Finding the pressure that sets the density of InAlN2 (P3m1)

Goal: find the pressure that gives InAlN2 (P3m1) a density of 5.461 g/cm³, to within 0.030 g/cm³. Each run is a PET-MAD-S 1.6 calculation in UPET. The available settings are 0, 5, 10, 15 and 20 GPa. No other settings can be run.

First run: 10 GPa, giving 5.769 g/cm³. The value so far is too high. Since pressure raises the density, the next setting is 0 GPa. It gives 5.476 g/cm³. That is close enough to 5.461 g/cm³. The search stops after two runs.